Which of these 12 crystals that contain yttrium comes to a band gap of 5.0 eV within 0.2 eV? Candidates are taken one at a time, with PBE calculations in SIESTA.

The table below gives the mean nearest-neighbour distance of every candidate, taken from earlier calculations.

| candidate | structure | mean nearest-neighbour distance (Å) |
|---|---|---|
| YAsO4 | I4_1/amd | 1.83 |
| NaYO2 | R-3m | 2.37 |
| LaYSc2O6 | I-42m | 2.14 |
| CsYSO | Pmm2 | 2.50 |
| YTaW4 | F-43m | 2.87 |
| YGa4N5 | R-3m | 2.20 |
| YOF | R-3m | 2.34 |
| YAuSn | P6_3mc | 2.89 |
| Na3CaYSe4 | P-43m | 2.83 |
| Y2AlGaO6 | P-6m2 | 1.99 |
| YPd3Ge | P4mm | 2.55 |
| LaYTa2O8 | C2 | 1.99 |

Previous results suggest that, for crystals that contain yttrium, the band gap is mostly smaller where the mean nearest-neighbour distance is larger. Candidates are picked with this in mind.

A first run on Na3CaYSe4 returns a band gap of 2.6 eV. Since that is too low, YOF is run next for its smaller mean nearest-neighbour distance (2.34 Å). It gives 4.9 eV. This crystal is the one sought, and the search ends.